Crystals of space group R3: looking for a given band gap

Using optB86b-vdW in VASP, we calculate the band gap of candidates from a set of 13 crystals of space group R3, one at a time, until one lies within 0.100 eV of 2.916 eV. The crystal structures had been relaxed with PBEsol before these calculations. The table below lists the mean atomic mass of each candidate, which is already known.

```
candidate,mean atomic mass (u)
TaNbAg2O6,59
Li2TaNbS6,48
CrWN2,66
Cr2W3MoN6,70
AlGa2InSe6,76
Sc2GaInO6,37
ScAlIn2O6,40
WMoN2,77
Na2TaNbS6,51
CrW3Mo2N6,73
V2InTlO6,52
NaLiTaNbS6,50
ScTiAl2O6,24
```

The choice is guided by what earlier results show for crystals of space group R3: where the mean atomic mass is higher, the band gap is mostly smaller.

We start with WMoN2, which gives 0.000 eV. The value is below the target, so we go to a lower mean atomic mass. ScAlIn2O6, with 40 u, gives 2.948 eV. Its value is close enough to 2.916 eV, which makes it the crystal we wanted. The search took two runs.